Search for a target volume per atom among crystals that contain magnesium

To find which of 9 crystals that contain magnesium has a volume per atom of 22.35 Å³ within 0.50 Å³, candidates are calculated singly with PBEsol in VASP. For each candidate, the mean atomic mass is known in advance:

```
candidate           mean atomic mass (u)
RbMgInP2 (P-4m2)                    57.3
Mg3ZnSiGeO8 (P3m1)                  26.2
Li4MgGeO4 (C2/m)                    18.9
MgZn3Hg2O6 (C2)                     59.8
Mg4ZnCdO6 (Cm)                      30.9
MgSnPbS3 (P3m1)                     74.4
LiMg14Hf (Amm2)                     32.9
MgFe2O4 (I4_1/amd)                  28.6
Mg2ZnC3N6 (C2/m)                    19.5
```

Earlier results for crystals that contain magnesium show that those with a higher mean atomic mass mostly have a larger volume per atom. This trend guided the choice of candidates.

First, Mg3ZnSiGeO8 is calculated: 10.74 Å³.

Since the value is below the target, RbMgInP2 is chosen for its higher mean atomic mass of 57.3 u. Its result is 30.16 Å³.

Since the value is above the target, LiMg14Hf is chosen for its lower mean atomic mass of 32.9 u. Its result is 22.04 Å³.

After three runs, LiMg14Hf gives 22.04 Å³, which meets the target of 22.35 Å³.